This search seeks the biaxial strain in the (0001) plane for which TiMo3S8 (P-6m2) has a density of 4.678 g/cm³, with a tolerance of 0.010 g/cm³. Each run is an r2SCAN+D3(BJ) calculation performed in VASP. Within this study, a crystal can be evaluated at -3, -2, -1 and 0 % only.

A first calculation is made at -3 % and returns 4.751 g/cm³. The result up to this point is too high. Given that stretching a crystal usually lowers its density, the setting -2 % is examined next. It gives 4.673 g/cm³. The result lies within the tolerance, so the search is concluded. Exactly 4.678 g/cm³ would, by interpolation between the runs, correspond to a setting of about -2.06 %.